At what biaxial strain in the (100) plane would the in-plane stress of TiIr2WO8 (Cmm2) reach −3.214 GPa, within 0.600 GPa? Calculations with LDA in SIESTA were used to find out. Only a fixed set of settings was available for the simulations: -1, -0.5, +0.5 and +1 %.

The first run, at +1 %, gave 5.986 GPa. The value so far was too high. Since more stretching needs more tensile stress, the next run used −0.5 %, which gave −3.331 GPa. With that, the target of −3.214 GPa was met, and the search stopped.